Tuning the band gap of GaAs (wurtzite) by pressure

Using GPAW with HSE06@PBE, we change the pressure for GaAs (wurtzite) until its band gap lies within 0.03 eV of 0.90 eV. The calculations use structures relaxed previously with PBE. You can run the calculation at 0, 1.5, 3, 4.5 and 6 GPa, but at no other setting.

The run at 1.5 GPa comes first and returns 1.10 eV.

The value exceeds the target. To find the direction, a second run is made at 4.5 GPa. It gives 1.46 eV.

A straight line through the last two results points to roughly -0.2 GPa. We take 0 GPa, the nearest setting available, and get 0.90 eV.

That meets the target 0.90 eV within the tolerance. Search complete after three runs.